The question is at which biaxial strain in the (10-10) plane the strain normal to the plane of LuOs3B2 (P6/mmm) reaches 1.646 %, within 0.200 %. Calculations with PET-MAD-S 1.6 in UPET 0.3.1 answer it. Only the settings -1.6, -0.8, +0.8 and +1.6 % are available for runs.

At +1.6 % the result is -1.575 %.

It is known that a crystal that is stretched in a plane usually gets thinner across it. The value reached so far is too low. The next run therefore uses +0.8 %. Its result is -0.842 %.

A straight line through the last two runs reaches the target at about -1.92 %. The nearest available setting is -1.6 %. It gives 1.763 %.

This value counts as a match for the target of 1.646 %. The search ends here.